This section searches 11 crystals that contain indium for one whose bulk modulus equals 187 GPa, allowing a deviation of 6 GPa. Each candidate is calculated separately in SevenNet 0.13.0 with SevenNet-0+D3(BJ). Earlier calculations provide the formation energy for every candidate. These values are collected below.

| candidate | structure | formation energy (eV/atom) |
|---|---|---|
| AlGaIn2O6 | P-6m2 | -2.107 |
| In2CuAgS4 | Ama2 | -0.470 |
| AlGa3In2Sb6 | P3m1 | -0.061 |
| ScInN2 | I4_1/amd | -1.005 |
| In4Se3S3 | P2/m | -0.586 |
| Al2GaInS6 | R3 | -0.890 |
| AlIn3O6 | R3 | -1.993 |
| In2HgS4 | I-4 | -0.534 |
| InSe | P6_3/mmc | -0.503 |
| GaIn3Se4 | Pm | -0.512 |
| In4Se3S | P3m1 | -0.522 |

The choice of candidates draws on earlier results for crystals that contain indium, which indicate that a higher formation energy mostly goes together with a lower bulk modulus.

1. As the first candidate, In2CuAgS4 is calculated, yielding a bulk modulus of 58 GPa.
2. To raise the result, a candidate with a lower formation energy is selected, namely AlIn3O6 (-1.993 eV/atom). It yields 166 GPa.
3. Since the result falls short of the target, the next candidate is chosen with a lower formation energy. This is AlGaIn2O6, with a formation energy of -2.107 eV/atom, and its calculation yields 182 GPa.

As this value is within the tolerance of the target, the search is concluded, and this crystal is the one sought.